The question addressed is which share of Si replaced by Ge brings the density of SiC (P6_3mc) to 4.731 g/cm³, within 0.100 g/cm³. Answers are obtained from HSE06 calculations carried out in the unnamed code. Within this study, a crystal can be evaluated at 0, 25, 50, 75 and 100 % only.

A first calculation is made at 100 % and returns 5.930 g/cm³.
The first run lay at the limit of the available settings, and its value is too high. Of the settings left, 50 % is taken next. The result is 4.689 g/cm³.
This is within the tolerance around the target, and no further runs are needed. The search required two runs in total.